**Adjustment of biaxial strain in the (010) plane to reach the required maximum atomic spin moment of MnSnBi (Fmmm)**

At which biaxial strain in the (010) plane does the maximum atomic spin moment of MnSnBi (Fmmm) come to 3.19 μB, within 0.01 μB? PBE calculations in VASP were used to find out. The calculations could be set up at -2.25, -1.5, -0.75 and 0 % and at no other settings.

The first run, at 0 %, gave 3.21 μB.

The search started from an end setting, where the value was found to be too high. This left settings on one side only. -0.75 % followed and yielded 3.18 μB.

At -0.75 %, the value of 3.18 μB was within tolerance, and the search ended after two runs.

An interpolation between the runs put exactly 3.19 μB at approximately -0.500 %.